We go through 16 crystals of space group R3 one at a time, computing the band gap with PBEsol in SIESTA 5.4.2, until one lands within 0.2 eV of 2.7 eV. The structures come from an earlier relaxation with PBE, a different method from the one used here. The mean atomic mass is already known for every candidate:

| candidate | mean atomic mass (u) |
|---|---|
| CaCdSn2O6 | 48.59 |
| Si3Ge3N8 | 29.59 |
| Li7TaO6 | 23.25 |
| GaIn3O6 | 51.02 |
| AlGaO3 | 28.94 |
| ScAlGa2Se6 | 68.52 |
| NaLiNbSbO6 | 34.06 |
| Mg2Zn2GeSn3O12 | 40.01 |
| Co4Si3Ge | 49.08 |
| AlGaIn2Se6 | 80.02 |
| Mg2Zn2Ge3SnO12 | 35.40 |
| YScAl2O6 | 28.38 |
| AlGa2InO6 | 37.72 |
| AlIn3O6 | 46.74 |
| Ga5InN6 | 45.62 |
| Hf3Si3N8 | 52.27 |

For crystals of space group R3, earlier results link a higher mean atomic mass to a smaller band gap in most cases. That guides which candidate comes next.

Starting candidate ScAlGa2Se6. Result: 0.7 eV. Below target, so a lower mean atomic mass is next: AlIn3O6 (46.74 u) gives 1.4 eV. Since the value is too low, we try Si3Ge3N8, which has a lower mean atomic mass (29.59 u). Result: 2.7 eV. The result meets the target of 2.7 eV, so this crystal is the answer.